## Finding a target product of resistivity and mean free path among crystals of two elements

We search 10 crystals of two elements for a product of resistivity and mean free path of 10.410 ×10⁻¹⁶ Ω m², within 0.800 ×10⁻¹⁶ Ω m², calculating one candidate at a time with PBEsol in VASP. Earlier calculations give the volume per atom of each candidate:

```
candidate  structure  volume per atom (Å³)
PtIr          P4/mmm                 14.54
TaW           P2_1/m                 16.53
Ti2S        P6_3/mmc                 15.51
Ni2Pt           Immm                 12.08
FeNi3           Cmmm                 10.59
InAg2           R-3m                 18.73
Nb2Mo3        I4/mmm                 16.10
CaSi2      CdI2 type                 20.89
WMo2          I4/mmm                 15.47
LiO         P4_2/mmc                 10.42
```

For crystals of two elements, earlier results link a larger volume per atom to a larger product of resistivity and mean free path in most cases. We let this steer the search.

The first candidate is WMo2. It gives 6.678 ×10⁻¹⁶ Ω m².

Since the value lies below the target, we move to a larger volume per atom and take TaW, at 16.53 Å³. It yields 6.741 ×10⁻¹⁶ Ω m².

That is too low, so we turn to a crystal with a larger volume per atom: InAg2, with 18.73 Å³. It gives 8.657 ×10⁻¹⁶ Ω m².

Linear estimate: a volume per atom of about 20.74 Å³. Among the remaining crystals, CaSi2 (20.89 Å³) comes nearest, and its result is 30.682 ×10⁻¹⁶ Ω m².

With a target of 10.410 ×10⁻¹⁶ Ω m², the results and the search rule bound the volume per atom below by 18.73 Å³ and above by 20.89 Å³. No untried candidate lies within these bounds, so the search stops after four runs without a result. The closest result is that of InAg2, 8.657 ×10⁻¹⁶ Ω m².